Which of 11 crystals of space group C2 that contain nitrogen reaches an effective electron mass of 0.371 mₑ? A deviation of up to 0.020 mₑ is accepted. The candidates are calculated one after the other, using r2SCAN in VASP. Known values of the band gap from earlier calculations are listed for all candidates.

```
candidate    band gap (eV)
ScIn3Bi2N6             0.7
ScGa2In3N6             1.4
Hf3Ge3N8               2.2
MgZn5Al4N8             1.7
Mg3Zn3Ga4N8            1.5
Sc3Ga2InN6             2.0
Sc2In2N3F3             2.1
Y2ScIn3N6              1.8
ScAl2In3N6             2.2
Si3Ge2SnN8             2.8
Si3Ge3N8               3.5
```

The choice of candidates relies on earlier results for crystals of space group C2 that contain nitrogen. There, the effective electron mass mostly rises with the band gap. Those with a larger band gap mostly have a larger effective electron mass.

1. The search starts with Y2ScIn3N6. The calculated effective electron mass is 0.192 mₑ.
2. Too low. The next pick is Si3Ge2SnN8, whose band gap is larger, at 2.8 eV. It gives 0.316 mₑ.
3. By a straight line through the last two points, the target needs a band gap of about 3.2 eV. Of the remaining crystals, Si3Ge3N8 is closest with 3.5 eV. It yields 0.370 mₑ.

This crystal is the one sought. The search ends after three runs.